**Solution: a crystal among crystals that contain arsenic with a set band gap**

Among 14 crystals that contain arsenic, we look for one with a band gap within 0.05 eV of 0.44 eV. Calculations with PBE in SIESTA are run for one candidate at a time.

The formation energy of the candidates, from earlier calculations, is as follows.

```
candidate       structure  formation energy (eV/atom)
Zn2AsHO5              P-1                     -1.3451
Al4GaIn2As6P           Cm                     -0.4174
Al2AsP             P2_1/m                     -0.2885
ZrHfAlAsTe2          Pmm2                     -0.7881
Li4AsF               R-3m                     -1.3050
Li2Hg2Sn2Sb3As       Fmm2                     -0.1616
Al5InAs3P3             Cm                     -0.4953
K2Be2SbAs           P-6m2                     -0.2824
AlGaSbAs             Pmm2                     -0.2723
Al4In4SbAs3P4          Cm                     -0.3348
Ga3SbAsP             P3m1                     -0.2653
Al2Ga5As5P2           R3m                     -0.4184
Ta2AsP               Imm2                     -0.7050
In7As2P5              R3m                     -0.2418
```

Earlier results for crystals that contain arsenic show that those with a higher formation energy mostly have a smaller band gap. This guides the choice. We begin with In7As2P5. Its band gap comes out as 0.00 eV. This is too low, so the next candidate should have a lower formation energy: Al5InAs3P3, with -0.4953 eV/atom. It gives 1.24 eV. A linear estimate based on the last two results points to a formation energy of about -0.3318 eV/atom. We take Al4In4SbAs3P4, whose formation energy of -0.3348 eV/atom is closest among those left, and get 0.48 eV. The search is therefore complete after three runs, and this crystal is the answer.